The band gap of MgZnSe2 (P3m1) should come to 1.521 eV (tolerance 0.004 eV). The strain along [11-20] under uniaxial stress is varied, and each setting is calculated with PBE in VASP 6.6.1. We can set up runs at 0, +0.75, +1.5 and +2.25 % and at no other setting.

At +1.5 % the result is 1.494 eV. With the value below target, the next run goes to +0.75 % to see the trend. It gives 1.523 eV. Close enough to 1.521 eV. Stopped after two runs. By interpolation, the 1.521 eV mark falls near +0.802 %.